Band gap of HfSn3Se8 (single layer) as a function of share of Se replaced by S

This search determines the share of Se replaced by S that gives HfSn3Se8 (single layer) a band gap of 1.329 eV within 0.040 eV. Each run is an r2SCAN calculation in VASP. The calculations use geometries relaxed earlier with PBEsol. The available settings are limited to 0, 25, 62.5, 75 and 100 %.

At 62.5 %, the first calculation gives 0.742 eV. Since the result is too low and the direction of change is unknown from one point, a run at 0 % is added. It yields 0.572 eV. Since the last step moved the value away from the target, the next setting is 75 %, on the opposite side. The result is 0.928 eV. Since the last step fell short of the target, the next setting is 100 %. The result is 1.311 eV. This run is within the tolerance. No further settings are tried.